# Picking out a crystal with the right ionisation energy from films with (110) faces

The task is to pick, from 14 films with (110) faces, a crystal whose ionisation energy is 6.4 eV, give or take 0.2 eV. Each candidate is calculated in turn with r2SCAN, using the unnamed plane-wave code. The table below lists the band gap of each candidate, known from earlier calculations.

| candidate | crystal structure | film | band gap (eV) |
|---|---|---|---|
| ZnS(110) | zinc blende | 7.7 Å | 3.006 |
| PdAsSe(110) | P2_13 | 4.3 Å | 0.184 |
| ZnO(110) | P4_2/mnm | 13.7 Å | 1.420 |
| Ga2GeTe(110) | I-42d | 4.2 Å | 1.390 |
| Mg5Zn2O7(110) | – | 10 Å, Zn at the surface | 1.738 |
| In2Ge2O7(110) | C2/m | 15.7 Å | 2.371 |
| ScTaO4(110) | P2/c | 7.3 Å | 3.953 |
| V2Cd2O7(110) | C2/m | 5.5 Å | 3.057 |
| ScAlN2(110) | P4/mmm | 6.4 Å | 1.714 |
| MgVO3(110) | Cmcm | 9.3 Å | 1.371 |
| LiF(110) | rock salt | 12.9 Å | 6.958 |
| ScN(110) | zinc blende | 10.3 Å | 1.890 |
| Mg2C(110) | antifluorite | 11.5 Å | 0.800 |
| Sr2SnO4(110) | Cmce | 5.2 Å | 2.681 |

When we choose among the candidates, a pattern from earlier results helps. In films with (110) faces, those with a larger band gap mostly also have a higher ionisation energy.

1. To begin, we calculate Sr2SnO4(110) and obtain an ionisation energy of 4.6 eV.
2. Since the value is too low, a crystal with a larger band gap is chosen next. This is ScTaO4(110), with 3.953 eV, and it gives 7.0 eV.
3. A linear estimate from the last two results suggests a band gap of about 3.635 eV. Among the crystals still left, V2Cd2O7(110) is nearest, at 3.057 eV. Its result is 7.6 eV.
4. The result for V2Cd2O7(110) moved away from the target, against the rule of thumb. So the band gap is not all that matters here. We continue the search. Since the value exceeds the target, the next candidate should have a smaller band gap. The calculation for ZnS(110), whose band gap is 3.006 eV, gives 6.3 eV.

This falls within the tolerance, so the search is complete after four runs, and this crystal is our answer.